### Finding the biaxial strain in the (010) plane that gives Sc3Al4GaN8 (Cm) the wanted strain normal to the plane

At which biaxial strain in the (010) plane does the strain normal to the plane of Sc3Al4GaN8 (Cm) reach −1.44 %, within 0.20 %? I ran MACE-MPA-0+D3(BJ) calculations in MACE 0.3.16 to find out. The runs are limited to the following settings: -2, -1, +1 and +2 %.

Run 1 at +1 % comes out at −0.79 %.

A crystal that is stretched in a plane usually gets thinner across it. Given that the value is too high, +2 % is the sensible next setting, and it gives −1.49 %.

Good enough. The search ends here, after two runs in total.